## Selecting among crystals that contain cadmium by formation energy

Here the aim is to find, among 8 crystals that contain cadmium, one with a formation energy of −0.388 eV/atom, within 0.050 eV/atom. The calculations use LDA in SIESTA 5.4.2 and cover one candidate at a time.

The table below lists the mean nearest-neighbour distance of each candidate. These values come from earlier calculations.

| candidate | structure | mean nearest-neighbour distance (Å) |
|---|---|---|
| ZnCdSe2O6 | P2_1/c | 1.86 |
| CdCu2SnSe3S | Cm | 2.36 |
| MgCdSe2 | P3m1 | 2.58 |
| CdSnTeSe | R3m | 2.91 |
| CdPbTe2 | Cm | 3.04 |
| Al2Cd3O6 | R3m | 2.00 |
| Mg2ZnCdS2O2 | Pm | 2.08 |
| CdHg3I8 | Pmm2 | 2.80 |

Earlier work on crystals that contain cadmium gives a rule. A larger mean nearest-neighbour distance mostly means a higher formation energy. The search follows this rule.

The search starts with Al2Cd3O6. It gives −2.175 eV/atom.

Since this is too low, CdPbTe2 is chosen next. Its mean nearest-neighbour distance, 3.04 Å, is larger. It gives −0.316 eV/atom.

By a linear estimate, the target needs a mean nearest-neighbour distance of about 3.00 Å. Among the remaining crystals, CdSnTeSe is closest (2.91 Å). It gives −0.361 eV/atom.

The value is close enough to −0.388 eV/atom. This crystal is therefore the answer.